### A screen of crystals that contain gallium for a given maximum zone-centre phonon frequency without LO shift

The task is to find a crystal with a maximum zone-centre phonon frequency without LO shift of 262.9 cm⁻¹, within 20.0 cm⁻¹. There are 11 crystals that contain gallium to choose from. We calculate them one by one with PBEsol in the unnamed code.

The table gives the known mean atomic mass of each candidate.

| candidate | mean atomic mass (u) |
|---|---|
| GaAlP2 (Pmc2_1) | 40 |
| Al2Ga3Sb5 (Imm2) | 87 |
| Al4GaAsP4 (R3m) | 38 |
| YGa2N3 (P2_1/m) | 45 |
| GaInAu2S4 (I-4) | 88 |
| Sc3Al3Ga5BN12 (P31m) | 31 |
| Ga3P2N (P3m1) | 48 |
| Zr2GaC (P6_3/mmc) | 66 |
| GaSb (wurtzite) | 96 |
| GaIn4N5 (R-3m) | 60 |
| GaBAs2 (R3m) | 58 |

Earlier results for crystals that contain gallium show a pattern. Those with a higher mean atomic mass mostly have a lower maximum zone-centre phonon frequency without LO shift. We use this to choose the next candidate. We begin with GaIn4N5 and obtain 559.4 cm⁻¹. The value is above the target. Next comes GaInAu2S4, whose mean atomic mass is higher at 88 u. The result is 328.1 cm⁻¹. Linear estimate puts the mean atomic mass at about 96 u, so GaSb (96 u) is next. It gives 220.6 cm⁻¹. The search is over, and it found nothing. By the results and the search rule, the mean atomic mass of the wanted crystal should be between 88 u and 96 u. No untried candidate has a value there. The best result was that of GaSb, which gave 220.6 cm⁻¹.